We want the share of P replaced by As at which the density of Fe2P (P-62m) comes to 7.93 g/cm³, give or take 0.05 g/cm³. Calculations with PET-OMat-S in UPET should tell us. The settings available for runs are 0, 33.3, 66.7 and 100 %, and only those.

Our first run is at 0 %. It comes out at 7.21 g/cm³. The starting run used an end-of-range setting, and the result undershot. Only one side is left to try, so 66.7 % comes next, with a result of 7.90 g/cm³. Good enough: it is inside the tolerance band around 7.93 g/cm³, so no further runs are needed.